Control of volume per atom in Cs2PbO3 (Cmcm) by biaxial strain in the (001) plane

Using MACE-MPA-0+D3(BJ) in MACE, runs at several settings of the biaxial strain in the (001) plane are made until the volume per atom of Cs2PbO3 (Cmcm) lies within 0.1 Å³ of 23.8 Å³. Calculations are available only at 0, +1, +2 and +3 %.

The first run, at 0 %, gives 22.7 Å³. It is known that stretching a crystal usually gives it more volume. With the value so far too low, the search moves to +2 %, which yields 23.4 Å³. From a linear estimate through the last two points, the target lies at about +3.1 %. The run at the nearest available setting, +3 %, gives 23.8 Å³. The target value 23.8 Å³ is reached within the tolerance, which ends the search.